We want to find the share of As replaced by C at which GaAs (wurtzite) attains a lattice parameter a of 4.013 Å, to within 0.010 Å. This is done with a series of calculations using GFN1-xTB in tblite 0.8.0. Runs can be made at 0, 5.56, 12.5 and 25 %, but not at values in between or beyond these.

A first calculation at 25 % returns 3.864 Å.

An extreme setting was used for the first run, and the value it produced is too low. This leaves settings on one side only, and the natural next step is 12.5 %. That run gives 3.961 Å.

A linear estimate from the last two runs places the target at roughly 5.8 %, so the next run is at the nearest available setting, 5.56 %. It gives 4.018 Å.

This meets the target of 4.013 Å within the tolerance, and so the search is finished.

All of the calculations mentioned above appear in the table below, listed in the order in which they were run.

```
share replaced (%)  a (Å)
25                  3.864
12.5                3.961
5.56                4.018
```